### Finding a target mean nearest-neighbour distance among crystals of space group I-4m2

Among 9 crystals of space group I-4m2, one with a mean nearest-neighbour distance of 2.4024 Å, within 0.0050 Å, is sought. Calculations use GFN1-xTB in tblite 0.8.0, for one candidate at a time. The mean atomic mass of each candidate is already known. The table lists it.

| candidate | mean atomic mass (u) |
|---|---|
| Al2Ga2InAs5 | 68 |
| Al2InAsP2 | 51 |
| Al2GaAs2P | 51 |
| Al3Ga2SbAs4 | 64 |
| Ge5Sn | 80 |
| ZrTiSe4 | 76 |
| Si7Sn3 | 55 |
| Al5As4P | 47 |
| B7PN6 | 14 |

Earlier results for crystals of space group I-4m2 show that those with a higher mean atomic mass mostly have a larger mean nearest-neighbour distance. This guides the choice of candidate.

For Si7Sn3, the first candidate, the mean nearest-neighbour distance is 2.4970 Å. Too high. The next candidate should have a lower mean atomic mass. Al5As4P, at 47 u, gives 2.4035 Å. The crystal matches the target within the tolerance. The search ends.